## The formation energy of crystals that contain bismuth compared with a target value

Among 9 crystals that contain bismuth, a crystal with a formation energy of -1.798 eV/atom, within 0.070 eV/atom, is sought. Calculations with PBE in Quantum ESPRESSO are carried out for one candidate after another. Listed below, for each candidate, is the volume per atom as obtained in earlier calculations.

```json
[
  {"candidate": "Na3Bi (Fm-3m)", "volume per atom (Å³)": 28.450},
  {"candidate": "HgGeBiAs (R3m)", "volume per atom (Å³)": 31.658},
  {"candidate": "Ga4BiAs3 (P-4m2)", "volume per atom (Å³)": 25.969},
  {"candidate": "Li2Pt4BiAsO8 (P4mm)", "volume per atom (Å³)": 13.174},
  {"candidate": "CuBiF4 (Cmmm)", "volume per atom (Å³)": 16.104},
  {"candidate": "Mn2InBiO6 (R3)", "volume per atom (Å³)": 12.035},
  {"candidate": "ScFeBi2O6 (R3)", "volume per atom (Å³)": 13.554},
  {"candidate": "NiBi (NiAs type)", "volume per atom (Å³)": 19.863},
  {"candidate": "La2RuBiO6 (R3)", "volume per atom (Å³)": 15.237}
]
```

A trend known from earlier results for crystals that contain bismuth was used: a larger volume per atom mostly goes with a higher formation energy.

For the first candidate, HgGeBiAs, a value of 0.225 eV/atom is found. Since the value is too high, a candidate with a smaller volume per atom is chosen. ScFeBi2O6 (13.554 Å³) gives -1.767 eV/atom. The target -1.798 eV/atom is thereby met, so this crystal was taken as the one looked for.